The biaxial strain in the (0001) plane at which the mean nearest-neighbour distance of Pb2SeS (R-3m) reaches 3.11 Å, within 0.01 Å, is sought here by calculations with rev-vdW-DF2 in CP2K 2026.2. The settings considered here are restricted to 0, +1.5, +3 and +4.5 %.

A first calculation at +1.5 % gives 3.07 Å.

It is known that stretching a crystal usually moves its atoms apart. With the current value too low, the calculation was therefore repeated at +3 %, which yielded 3.09 Å.

From a straight line through the two most recent results, the target is expected at about +4.5 %. The run is made at +4.5 %, the nearest available setting, and gives 3.11 Å.

The result is therefore sufficiently close to the target of 3.11 Å, and no further runs were needed.